### Screening crystals of space group Fm-3m that contain oxygen for a target volume per atom

Among 13 crystals of space group Fm-3m that contain oxygen, we search for one with a volume per atom of 13.951 Å³, within 0.060 Å³. Candidates are calculated one at a time with LAK in VASP 6.6.1.

The mean atomic mass of each candidate is already known:

```
candidate  mean atomic mass (u)
Ba2TiSnO6                  53.7
Sr2YFeO6                   41.6
Sr2ZrFeO6                  41.8
Ba2HfTiO6                  59.7
Sr2TiSnO6                  43.8
Ba2MgTeO6                  52.3
BaSn2PbO6                  67.8
MgGe2TeO6                  39.3
Ba2CoMoO6                  52.6
Ba2WMoO6                   65.0
Ca2TiSnO6                  34.3
WMoO6                      47.0
Sr2AlBiO6                  50.7
```

In crystals of space group Fm-3m that contain oxygen, earlier results link a higher mean atomic mass mostly to a larger volume per atom. This trend guides which candidate comes next.

We start with Ba2TiSnO6, which gives 13.775 Å³. This is too low, so a crystal with a higher mean atomic mass is next: Ba2HfTiO6, at 59.7 u. It gives 13.927 Å³. The result meets the target of 13.951 Å³ within tolerance, and the search ends with this crystal after two runs.